# Finding the biaxial strain in the (001) plane that gives Ir (fcc) a wanted mean nearest-neighbour distance

Here we search for the biaxial strain in the (001) plane that gives Ir (fcc) a mean nearest-neighbour distance of 2.6775 Å, within 0.0030 Å, using r2SCAN in the unnamed plane-wave code. Keep in mind that runs can be done at -1.5, 0, +1.5 and +3 % and nowhere in between.

At 0 %, the first result is 2.7181 Å.

Because stretching a crystal usually moves its atoms apart, a value that is too high points to -1.5 %. That run gives 2.6773 Å. This is within the tolerance, so the search stops here.